The question here is at which strain along [11-20] under uniaxial stress the minimum direct gap of ZnCd2SeS2 (P3m1) reaches 0.91 eV, within 0.01 eV, and we answer it with PBE calculations in Quantum ESPRESSO. Only the settings 0, +1.2, +2.4 and +3.6 % are available for runs, so the search is limited to these.

A first run at 0 % comes out at 1.00 eV. The first run used the setting at the very end of the range, and its result came out too high. That leaves only the settings on one side of it, so the next run used +1.2 %, which gave 0.97 eV. A linear estimate based on the last two runs suggests about +3.6 %, so the next run is at +3.6 %, which comes out at 0.90 eV. The result is within the tolerance, which completes the search after three runs.